Dependence of the mean nearest-neighbour distance of AlN (wurtzite) on share of Al replaced by In

This section determines the share of Al replaced by In required for AlN (wurtzite) to reach a mean nearest-neighbour distance of 1.932 Å within 0.009 Å. All runs were performed in GPAW 26.7.0 at the PBE level. Runs can be carried out at 0, 25, 50, 75 and 100 % and at no other settings.

Starting at 50 % gave 1.969 Å.

Being above the target, this value calls for a second run to show which way to go. At 25 %, 1.929 Å was obtained.

The target of 1.932 Å is thereby met within the tolerance, and the search was stopped.